Which share of Mn replaced by Ni gives MnZn (CsCl type) a lattice parameter a of 2.914 Å, within 0.001 Å? Runs with PBEsol in Quantum ESPRESSO 7.5 are used to find it. Runs are available only at 0, 6.25, 12.5 and 25 %.

Starting at 0 %, the calculation gives 2.936 Å.

The starting setting was the most extreme one available. Its value exceeded the target. Settings on the far side do not exist, so the search moved the other way. With 12.5 %, the value is 2.922 Å.

A straight line through the last two runs reaches the target at about 19.6 %. The nearest available setting is 25 %. It gives 2.914 Å.

No further runs are needed. The tolerance is met.